Among 12 crystals that contain cobalt, we seek one whose longitudinal speed of sound is 5.011 km/s, to within 0.050 km/s. Runs in SevenNet 0.13.0 with SevenNet-0 give the longitudinal speed of sound candidate by candidate.

Each candidate already has a calculated mean nearest-neighbour distance. The values are these:

```
candidate,mean nearest-neighbour distance (Å)
Co5Ir3 (Fmm2),2.524
Ti2Al5CoCuIr (Pm),2.533
Al3CoCu (P3m1),2.428
Al3Co2Ag (Cm),2.456
Co4Se5S3 (R3),2.341
Co5Cu3 (R-3m),2.503
LiMg2Co3O8 (R3m),1.918
CoNiSiGe (Pmn2_1),2.331
ScTaCo2 (P4/mmm),2.634
Co2CuAg (P-6m2),2.567
CoNi3Si2 (Pmc2_1),2.309
CoNi2Pt (Pmm2),2.525
```

For crystals that contain cobalt, earlier results link a larger mean nearest-neighbour distance to a lower longitudinal speed of sound in most cases. The search uses this to pick candidates.

1. The first calculation treats CoNi3Si2 and yields 5.766 km/s.
2. The result exceeds the target. We move to a larger mean nearest-neighbour distance and pick Co2CuAg (2.567 Å), which gives 4.797 km/s.
3. The last two results, joined by a straight line, call for a mean nearest-neighbour distance near 2.510 Å. Among the candidates left, Co5Cu3 at 2.503 Å comes nearest and gives 5.044 km/s.

This crystal meets the target of 5.011 km/s. The search ends after three runs.